**Finding the pressure at which MgZn2SnO4 (P-42m) has a given lattice parameter c**

Exercise: at which pressure does the lattice parameter c of MgZn2SnO4 (P-42m) reach 4.70 Å, within 0.01 Å? We answer this with calculations using PBE in SIESTA. A calculation is possible at 0, 4, 8 and 12 GPa, but at no other setting.

We start at 8 GPa. The result is 4.64 Å.
We have a value that is too low. It is known that pressure usually shortens the lattice parameters. This points to 4 GPa as the next setting. That run gives 4.70 Å.
This value is close enough to the target of 4.70 Å. The search stops here.